Which of the crystals of space group Pm-3m that contain oxygen meets a target elastic constant C12?

From a pool of 8 crystals of space group Pm-3m that contain oxygen, one candidate at a time is calculated with PBEsol in CP2K 2026.2, with the goal of finding an elastic constant C12 of 28.1 GPa to within 0.5 GPa. The formation energy of each candidate, known from earlier calculations, is listed below.

| candidate | formation energy (eV/atom) |
|---|---|
| Ba3InO | -1.27 |
| Ca3SnO | -1.67 |
| Ca3ZnO | -1.24 |
| Sr3ZnO4 | -2.26 |
| Ba3GaO | -1.18 |
| Sr3ZnO | -1.10 |
| Sr3SnO | -1.54 |
| Ba3ZnO | -1.04 |

For crystals of space group Pm-3m that contain oxygen, earlier data suggest that the elastic constant C12 is mostly lower where the formation energy is higher, which is used to direct the search.

The search starts with Ba3InO, yielding 24.2 GPa.

As this falls short of the target, a crystal with a lower formation energy is chosen next: Sr3SnO, with -1.54 eV/atom, which gives 23.9 GPa.

The result for Sr3SnO moved away from the target, contrary to the rule of thumb, indicating that the formation energy alone does not determine the outcome. The search therefore continues. Since the result lies below the target, the next candidate should have a lower formation energy. The choice is Ca3SnO (-1.67 eV/atom), giving 28.3 GPa.

This crystal thus satisfies the target, and the search ends after three runs in total.